# Screening of crystals that contain cadmium for a chosen mean nearest-neighbour distance

Among 8 crystals that contain cadmium, one with a mean nearest-neighbour distance of 2.588 Å, within 0.040 Å, was sought by calculating candidates in sequence with SevenNet 0.13.0 and SevenNet-0+D3(BJ). For all candidates the mean atomic mass is known beforehand, as shown here.

```
candidate,mean atomic mass (u)
ZnCd2HgTe4 (Cm),125.15
ZnCdP2O6 (R3),33.57
CdHg4Te5 (I-4m2),155.28
Cd4TeSe3 (P3m1),101.77
CdH2O2 (P-3m1),29.28
CdCS3 (R-3c),44.12
Cd2HgSeS2 (P3m1),94.75
CdHg5Se6 (Pm),132.43
```

Among crystals that contain cadmium, a higher mean atomic mass has mostly gone with a larger mean nearest-neighbour distance in earlier results. This guided the choice of candidates. A first calculation for CdH2O2 gave 1.246 Å. To bring the value up, I chose CdHg5Se6, whose mean atomic mass is higher at 132.43 u. Its result was 2.671 Å. A straight line through the last two results put the target at a mean atomic mass of about 126.42 u. Of the remaining candidates, ZnCd2HgTe4 came nearest (125.15 u) and gave 2.735 Å. With ZnCd2HgTe4, the value moved away from the target instead of toward it, so the mean atomic mass cannot be the only factor. To bring the value down, I chose Cd2HgSeS2, whose mean atomic mass is lower at 94.75 u. Its result was 2.576 Å. With this result inside the tolerance, this crystal is the one sought, found after four runs.